**BaHf2PbO6 (P4/mmm): setting the band gap by biaxial strain in the (001) plane**

Target: a band gap of 3.237 eV ± 0.009 eV for BaHf2PbO6 (P4/mmm), by adjusting the biaxial strain in the (001) plane. Calculations: PBEsol, VASP 6.6.1. Settings available for runs: -4.5, -3, -1.5 and 0 %. Intermediate values are not covered.

A first run at -3 % yields 3.317 eV. The value is too high. With a single point the direction is unclear, so we try 0 %, which gives 3.416 eV. From a linear estimate the target lies at about -5.4 %. Running at the nearest setting, -4.5 %, yields 3.235 eV. With this result inside the tolerance, the search is complete.